Screening of crystals that contain selenium for a target effective electron mass

The task was to find which of 10 crystals that contain selenium has an effective electron mass of 0.56 mₑ, within 0.02 mₑ. The effective electron mass was calculated for one candidate at a time with LDA in GPAW. Structural relaxation had been done separately, with PBEsol. The table below records the minimum direct gap of each candidate, as obtained in earlier calculations.

```
candidate     structure  minimum direct gap (eV)
Cd6TeSe3S2         P31m                      0.6
ZnBe3Se2S2         P3m1                      3.1
CsLiSe2        P6_3/mmc                      1.3
Cd2SeS               Pm                      0.5
GeSe2             I-42d                      1.6
Zn2Be2SeS3         P3m1                      2.8
Na2SnSe3            P-1                      1.0
Sc2AlGaSe6           R3                      1.2
Cd2SeS             P3m1                      0.5
ZnSe        zinc blende                      1.2
```

Previous results for crystals that contain selenium had shown that a larger minimum direct gap was mostly accompanied by a larger effective electron mass, and the next pick was based on this.

The first candidate was CsLiSe2, with an effective electron mass of 0.51 mₑ. Too low. The next candidate, GeSe2, had a larger minimum direct gap (1.6 eV) and gave 0.55 mₑ. The result met the target of 0.56 mₑ within the tolerance, so this was the crystal being sought.